## Dependence of the ionisation energy of AlAs (wurtzite) on thickness of a film with (10-10) faces

The thickness of a film with (10-10) faces at which the ionisation energy of AlAs (wurtzite) reaches 5.436 eV, within 0.004 eV, is determined from LDA calculations performed with CP2K. The crystal structures had been relaxed beforehand with PBEsol. The search was confined to the discrete settings 6.9, 10.4, 13.9 and 17.4 Å.

At 17.4 Å, a value of 5.399 eV is obtained. The value from the first run at an extreme setting was found to be too low, which left settings on one side only. 10.4 Å was taken next and gave 5.434 eV. The target of 5.436 eV is thus met within the tolerance, and no further runs were required.